For NbPbO3 (cubic perovskite), which biaxial strain in the (001) plane brings the density to 9.028 g/cm³, within 0.020 g/cm³? We calculate it with PBEsol, using Quantum ESPRESSO 7.5. Only -3.6, -2.4, -1.2 and 0 % are possible settings for a run here.

At 0 % the result is 8.773 g/cm³. So far the result is too low. The physics helps here: stretching a crystal usually lowers its density. Following that, we run -1.2 % and obtain 8.907 g/cm³. A straight line through the last two runs reaches the target at about -2.3 %. The nearest available setting is -2.4 %, and it gives 9.041 g/cm³. That is inside the tolerance. No further runs are needed.

For reference, the table collects all runs from above in the order they were carried out.

| strain (%) | density (g/cm³) |
|---|---|
| 0 | 8.773 |
| -1.2 | 8.907 |
| -2.4 | 9.041 |